In this exercise we ask at which pressure the lattice parameter b of W3MoSe4S4 (Pmm2) reaches 12.45 Å, within 0.03 Å. We answer it with rev-vdW-DF2 calculations in VASP 6.6.1. The available settings are limited to 0, 0.5, 1 and 2 GPa.

As a starting point we take 0 GPa, which gives 12.72 Å. The current value is too high, and pressure usually shortens the lattice parameters. Both together point to 0.5 GPa as the next setting. Running it gives 12.62 Å. From the last two results, a straight line suggests about 1.35 GPa. So we try 1 GPa, the nearest available setting. The result is 12.53 Å. The last step went the right way but not far enough, so we go further to 2 GPa. This gives 12.39 Å. The target of 12.45 Å lies between the results for 1 GPa and 2 GPa, which are neighbours among the available settings, but neither result is within the tolerance. The closest is 2 GPa, with 12.39 Å. A straight line between the two results would reach the target at about 1.57 GPa.

To keep track of the steps, the following table gives each run in turn, starting with the first.

| pressure (GPa) | b (Å) |
|---|---|
| 0 | 12.72 |
| 0.5 | 12.62 |
| 1 | 12.53 |
| 2 | 12.39 |